We seek, among 12 crystals that contain silicon, a crystal whose minimum direct gap equals 3.137 eV to within 0.200 eV. Each candidate is computed in turn with LDA in GPAW. Prior to these calculations, the geometries were relaxed using r2SCAN. Known values of mean atomic mass for all candidates are given in the following table.

<table>
<tr><th>candidate</th><th>structure</th><th>mean atomic mass (u)</th></tr>
<tr><td>SiGe3</td><td>R3m</td><td>61.49</td></tr>
<tr><td>ZnSiP2</td><td>I-42d</td><td>38.85</td></tr>
<tr><td>Si2SnPbO8</td><td>Imm2</td><td>42.51</td></tr>
<tr><td>Si5SnN8</td><td>Pm</td><td>26.51</td></tr>
<tr><td>Si5Ge3</td><td>Cmm2</td><td>44.79</td></tr>
<tr><td>Si5Ge7</td><td>R3</td><td>54.07</td></tr>
<tr><td>ZrSi2GeO8</td><td>P-1</td><td>29.00</td></tr>
<tr><td>Hf2SiSnO8</td><td>I-4m2</td><td>52.65</td></tr>
<tr><td>Ti2SiGeO8</td><td>I-4</td><td>27.04</td></tr>
<tr><td>BaHfSi3O9</td><td>P-6c2</td><td>38.86</td></tr>
<tr><td>Al2SiO5</td><td>C2/c</td><td>20.26</td></tr>
<tr><td>ZrSi2GeO8</td><td>I-42m</td><td>29.00</td></tr>
</table>

For crystals that contain silicon, earlier results show that a higher mean atomic mass mostly goes with a smaller minimum direct gap. This trend guides the choice of the next candidate.

We begin with SiGe3, obtaining 0.283 eV.

Next is Si2SnPbO8, whose mean atomic mass of 42.51 u is lower. Its result is 1.298 eV.

A lower mean atomic mass is needed, and ZrSi2GeO8 (P-1) (29.00 u) is calculated next, returning 2.474 eV.

A straight line through the last two results puts the target at a mean atomic mass of about 21.38 u. Closest among those left is Al2SiO5 (20.26 u), which gives 5.955 eV.

The linear estimate for mean atomic mass is about 27.34 u. Of the remaining candidates, Ti2SiGeO8 (27.04 u) is nearest and returns 2.458 eV.

From a straight line through the two latest points, the target lies near a mean atomic mass of 25.72 u. We calculate Si5SnN8, at 26.51 u, and obtain 3.242 eV.

The result matches the target of 3.137 eV, so this crystal is the one sought.